The task is to find which of 12 crystals that contain tungsten has a density of 8.31 g/cm³, within 0.10 g/cm³. The density is calculated for one candidate at a time, with PBE+D3(BJ) in the unnamed plane-wave code.

For every candidate, the mean atomic mass is already known. It is given in the table below.

| candidate | mean atomic mass (u) |
|---|---|
| W2Mo2TeSe6S (P3m1) | 99.4 |
| NbWTe2S2 (P-6m2) | 99.3 |
| NbWSe2S2 (P-6m2) | 83.1 |
| WMo3S8 (Pmm2) | 60.7 |
| WSeS (R3m) | 98.3 |
| W2SeS3 (Cm) | 90.5 |
| WSeS (P-3m1) | 98.3 |
| WSeS (P6_3mc) | 98.3 |
| Nb5W3Se8S8 (P1) | 79.3 |
| W2Mo2SeS7 (Pm) | 71.9 |
| Nb2WMoS8 (Pmm2) | 60.2 |
| W3MoTe7Se (Pm) | 135.0 |

Within crystals that contain tungsten, the density is mostly higher where the mean atomic mass is higher. This rule from earlier results directs the search. A first calculation for WSeS (R3m) yields a density of 8.82 g/cm³. This result is too high. A crystal with a lower mean atomic mass is therefore next. This is W2SeS3, with a mean atomic mass of 90.5 u. It gives 8.33 g/cm³. The result matches the target of 8.31 g/cm³ within the tolerance. The search ends with this crystal.